Screening crystals of three elements by band gap

The task is to find which of 14 crystals of three elements has a band gap of 1.065 eV, within 0.100 eV. The band gap is calculated for one candidate at a time, with optB88-vdW in SIESTA.

Each candidate's mean atomic mass is given in the following table.

| candidate | structure | mean atomic mass (u) |
|---|---|---|
| Al4Sb3P | P-43m | 63.02 |
| TiCoSb | half-Heusler | 76.19 |
| PbBi2Te4 | I-4m2 | 162.22 |
| LuAlO3 | R32 | 49.99 |
| Ag2Pd3Sn | C2/m | 108.95 |
| ZnSnN2 | R-3m | 53.03 |
| Zn3SeS2 | P3m1 | 56.54 |
| YPtBi | half-Heusler | 164.32 |
| TiSnS4 | P2/m | 49.14 |
| HfSnS4 | P-3m1 | 70.91 |
| Mn2SbBr | P3m1 | 77.89 |
| RbScS2 | R-3m | 48.64 |
| RbYS2 | R-3m | 59.62 |
| ScTaO4 | Cmmm | 48.32 |

Among crystals of three elements, a higher mean atomic mass mostly goes with a smaller band gap. Earlier results show this. The choice of candidate follows from it.

The opening candidate is PbBi2Te4, with a result of 0.000 eV. The value falls short. A lower mean atomic mass should help. Ag2Pd3Sn has 108.95 u and gives 0.000 eV. The result is too low. Next comes TiCoSb, with a lower mean atomic mass of 76.19 u. Its value is 1.071 eV. It matches the target of 1.065 eV. The search stops after three runs.